The task is to find, among 10 films with (001) faces, a crystal with an ionisation energy of 3.33 eV to within 0.20 eV. Each candidate is calculated in turn with r2SCAN in VASP. Earlier calculations provide the band gap for every candidate, as summarised below.

```json
[
  {"candidate": "CaI2(001)", "crystal structure": "Pnnm", "film": "6.8 Å", "band gap (eV)": 3.93},
  {"candidate": "TlCl(001)", "crystal structure": "rock salt", "film": "12.7 Å", "band gap (eV)": 3.43},
  {"candidate": "NaIO4(001)", "crystal structure": "I4_1/a", "film": "5.9 Å", "band gap (eV)": 3.13},
  {"candidate": "YSc2N3(001)", "crystal structure": "Cmcm", "film": "7.0 Å", "band gap (eV)": 0.77},
  {"candidate": "SrWO4(001)", "crystal structure": "I4_1/a", "film": "11.8 Å", "band gap (eV)": 4.77},
  {"candidate": "PbSe(001)", "crystal structure": "rock salt", "film": "9.2 Å", "band gap (eV)": 1.08},
  {"candidate": "InI(001)", "crystal structure": "Cmcm", "film": "11.7 Å", "band gap (eV)": 2.06},
  {"candidate": "BiS2(001)", "crystal structure": "C2/m", "film": "22.0 Å", "band gap (eV)": 1.47},
  {"candidate": "CaZnF4(001)", "crystal structure": "I4_1/a", "film": "11.0 Å", "band gap (eV)": 5.76},
  {"candidate": "AgPbAsS3(001)", "crystal structure": "P2_1/c", "film": "7.2 Å", "band gap (eV)": 1.63}
]
```

Earlier results for films with (001) faces show that those with a larger band gap mostly have a higher ionisation energy, and this guided the choice of candidates.

1. The first calculation, for PbSe(001), yields 4.63 eV.
2. This is too high, so a crystal with a smaller band gap comes next: YSc2N3(001), whose band gap is 0.77 eV. It gives 3.41 eV.

This is the crystal that was sought, and the search ends here.